Sought is the share of Na replaced by Li that brings the lattice parameter c of NaNbN2 (R-3m) to 15.77 Å, to within 0.09 Å, as calculated with MACE-MPA-0 in MACE. Results can be obtained for 0, 25, 50, 75 and 100 %, and for no other settings.

A first calculation at 25 % yields 16.78 Å. One run cannot tell which way lowers the value, so the next is at 75 %. It gives 15.74 Å. Here the result meets the target of 15.77 Å within the tolerance, and the search is finished. Exactly 15.77 Å would lie near 73.6 %, interpolated between the runs.